## Adjusting the share of Zn replaced by Cd to reach a target transverse speed of sound in ZnSe (zinc blende)

A value of the share of Zn replaced by Cd is looked for at which the transverse speed of sound of ZnSe (zinc blende) lies within 0.03 km/s of 1.78 km/s. The calculations are done in UPET with PET-OMAD-S. For this question, the settings at which runs can be carried out are 0, 25, 50, 75 and 100 %, and no others.

At 0 %, the first run gives 2.28 km/s.

The search was started at an extreme setting, and the result came out too high. Only one direction is left open. With 50 %, the next run yields 1.96 km/s.

By a linear estimate through the last two points, about 78 % would be needed. The run is therefore made at 75 %, the nearest available setting, and gives 1.80 km/s.

The result is close enough to the target, 1.78 km/s, and no further runs are needed. In total, three runs were made.